In this example we ask at which volume per atom the band gap of HgTe (zinc blende) reaches 0.74 eV, within 0.01 eV. We answer the question with calculations using PBE0 in VASP 6.6.1. Only the settings 31.223, 31.887, 32.55 and 35.207 Å³ are available for the calculations.

To begin with, we try 35.207 Å³, and the result is 0.62 eV.

With the first run at an end of the range and its result too low, the remaining candidates lie on one side. 32.55 Å³ is run next and gives 0.74 eV.

The value agrees with the target of 0.74 eV within the tolerance, which concludes the search after two runs.